A band gap of 2.266 eV, to within 0.070 eV, is wanted from among 11 films that contain arsenic. The band gap is worked out in VASP 6.6.1 with PBEsol, one crystal at a time. From earlier calculations, the candidates have the following values of mean nearest-neighbour distance.

| candidate | crystal structure | film | mean nearest-neighbour distance (Å) |
|---|---|---|---|
| MoAs2(100) | I4/mmm | 5.0 Å | 2.450 |
| Ga2In3As2P3(11-20) | R3m | 4.1 Å | 2.408 |
| ZrAs(11-20) | P6_3/mmc | 9.5 Å | 2.614 |
| Al4As3P(10-10) | – | 14 Å, P at the surface | 2.397 |
| AlInAs2(11-20) | P3m1 | 16.6 Å | 2.495 |
| Ga3AsP2(110) | Cmc2_1 | 7.6 Å | 2.334 |
| Sb2AsS2(110) | C2/m | 14.7 Å | 2.492 |
| In6Sb4As5P5(11-20) | – | 10 Å, Sb at the surface | 2.669 |
| AlIn4Sb3As2(010) | Cm | 4.5 Å | 2.600 |
| Al2AsN(010) | Cm | 3.6 Å | 1.954 |
| Mg5Si5Sb2As8(11-20) | – | 10 Å, Sb at the surface | 2.400 |

Among films that contain arsenic, a larger mean nearest-neighbour distance has mostly gone with a smaller band gap in earlier results. The search uses this as a guide, within films that contain arsenic. The first candidate is AlInAs2(11-20), with a band gap of 0.954 eV. That is too low, so next comes a crystal with a smaller mean nearest-neighbour distance: Ga3AsP2(110), at 2.334 Å. It gives 1.587 eV. Since the value is too low, Al2AsN(010) is chosen for its smaller mean nearest-neighbour distance of 1.954 Å. Its result is 2.300 eV. This crystal is the one sought. The search is complete after three runs.